Among 8 crystals of space group P-62m that contain phosphorus, one with a transverse speed of sound of 4.369 km/s within 0.040 km/s is sought. PBEsol calculations in VASP 6.6.1, one candidate at a time.

Candidates and their known mean atomic mass:

| candidate | mean atomic mass (u) |
|---|---|
| LiRuP | 46 |
| NaCaP | 31 |
| Ca3Ag3As2P | 69 |
| CaLiP | 26 |
| NaSrP | 47 |
| CaCuP | 45 |
| BaNaP | 64 |
| SrP | 59 |

The search is guided by earlier results for crystals of space group P-62m that contain phosphorus: where the mean atomic mass is higher, the transverse speed of sound is mostly lower.

SrP first. Its transverse speed of sound comes out as 2.812 km/s. Since the target is undershot, the next candidate is CaLiP, whose mean atomic mass is lower at 26 u, and it returns 4.358 km/s. Match found after two runs: this crystal meets 4.369 km/s within tolerance.